This search seeks the biaxial strain in the (0001) plane for which TaNbC2 (P-6) has a mean nearest-neighbour distance of 2.151 Å, with a tolerance of 0.002 Å. Each run is a SevenNet-0 calculation performed in SevenNet. Within this study, a crystal can be evaluated at -1.5, 0, +1.5 and +3 % only.

Starting at 0 %, one obtains 2.137 Å. The result up to this point is too low. Given that stretching a crystal usually moves its atoms apart, the setting +3 % is examined next. It gives 2.165 Å.

A straight line through the last two results reaches the target at about +1.5 %. The nearest available setting, +1.5 %, gives 2.150 Å. The target of 2.151 Å is thereby met within the tolerance, and the search stops here.